Consider 9 crystals that contain antimony. Using HSE06 in VASP, we calculate the band gap candidate by candidate until one reaches 1.3 eV within 0.1 eV. Before these calculations, the structures were relaxed with PBE, a different method. Each candidate is listed below together with its mean atomic mass, which is known beforehand.

```
candidate,mean atomic mass (u)
Ga3SbP2 (Imm2),65
Ga3SbAsP (Cm),73
TaSbO5 (Cmcm),55
GaAlSb2 (F-43m),85
Y2Pt2SbAs (R3m),127
Ga2In2SbP3 (R3m),73
Sb2Te2Se (Pm),116
NaLaSbI (P4/mmm),103
Al2GaSb3 (P3m1),81
```

Earlier results for crystals that contain antimony show that mean atomic mass and band gap mostly move in opposite directions, so that a higher mean atomic mass tends to go with a smaller value of band gap. We use this to guide the choice among the candidates.

For Ga2In2SbP3, our first candidate, the result is 0.3 eV.

The value lies below the target, so the next candidate should have a lower mean atomic mass. We take TaSbO5, with 55 u, and obtain 2.7 eV.

A linear estimate from the last two points places the target at a mean atomic mass of roughly 66 u. We therefore take Ga3SbP2 (65 u), the nearest of those left, and obtain 1.3 eV.

The result meets the condition, so this is the crystal sought, found after three runs.